Here I try to find, out of 11 crystals of four elements, one whose bulk modulus is 57.13 GPa within 7.00 GPa. Each candidate is calculated separately with MACE-MPA-0 in MACE. The volume per atom of each candidate is known from earlier calculations and is listed below.

<table>
<tr><th>candidate</th><th>structure</th><th>volume per atom (Å³)</th></tr>
<tr><td>ZrTiCrN3</td><td>Imm2</td><td>10.192</td></tr>
<tr><td>In3Ag2Au3Pd4</td><td>Imm2</td><td>17.703</td></tr>
<tr><td>Cd4SiGeO8</td><td>P2/m</td><td>11.670</td></tr>
<tr><td>Zr2InCoAu</td><td>Cmmm</td><td>19.191</td></tr>
<tr><td>ScAl2GaN4</td><td>P-42m</td><td>11.843</td></tr>
<tr><td>La2NiSiO6</td><td>P4/mmm</td><td>11.357</td></tr>
<tr><td>AlGa3In4N8</td><td>P3m1</td><td>13.760</td></tr>
<tr><td>Cd2Sn4Se3S3</td><td>P2/m</td><td>25.117</td></tr>
<tr><td>MgTa2SiO8</td><td>P2</td><td>10.430</td></tr>
<tr><td>K2Y2S3O</td><td>Pm</td><td>24.321</td></tr>
<tr><td>Zr3NbW2N6</td><td>Cm</td><td>11.567</td></tr>
</table>

Among crystals of four elements, those with a larger volume per atom have mostly shown a lower bulk modulus in earlier results. I relied on this when selecting candidates.

Zr3NbW2N6 comes first, and its bulk modulus is 270.05 GPa. The result is too high. I move to a larger volume per atom and try Cd2Sn4Se3S3 (25.117 Å³), which gives 54.46 GPa. It matches the target of 57.13 GPa, so the search ends with this crystal.